The aim is to find, among 12 crystals of space group Pm-3m, a crystal with a bulk modulus of 100.06 GPa within 8.00 GPa. Candidates are calculated one after another with MACE-MPA-0 in MACE 0.3.16.

For each candidate, the mean nearest-neighbour distance is already available from earlier calculations.

| candidate | mean nearest-neighbour distance (Å) |
|---|---|
| Sc3AlN | 2.387 |
| Sc4C3N | 2.327 |
| TiV3Co8Sn4 | 2.603 |
| Hf3NbO8 | 2.189 |
| PrB6 | 1.869 |
| CaNi3C | 2.141 |
| Na3IO | 2.575 |
| Sc3TlB | 2.527 |
| Sc3TlN | 2.429 |
| Co3RuSi8 | 2.344 |
| HfNb3N4 | 2.239 |
| Sc3AlO | 2.380 |

Within crystals of space group Pm-3m, those with a larger mean nearest-neighbour distance have mostly shown a lower bulk modulus in earlier results, and this guides the search.

First in line is PrB6, with a calculated value of 197.94 GPa.

Too high. A larger mean nearest-neighbour distance should help, so CaNi3C (2.141 Å) comes next and yields 147.63 GPa.

A linear estimate based on the last two results points to a mean nearest-neighbour distance of about 2.398 Å, and Sc3AlN, the nearest remaining candidate at 2.387 Å, yields 104.85 GPa.

That matches the target of 100.06 GPa, so this is the crystal that was sought.